The biaxial strain in the (0001) plane at which the density of Sb8TeSe3 (P3m1) reaches 6.212 g/cm³, within 0.005 g/cm³, is sought. It is determined by calculations with r2SCAN in VASP 6.6.1. No settings other than -3.6, -2.4, -1.2 and 0 % are available for runs.

At -1.2 %, a value of 6.246 g/cm³ is obtained. The current value being too high, the next setting is taken on the side indicated by the fact that stretching a crystal usually lowers its density. At 0 %, 6.215 g/cm³ is found. The target of 6.212 g/cm³ is thus reached within the tolerance, and the search ends here.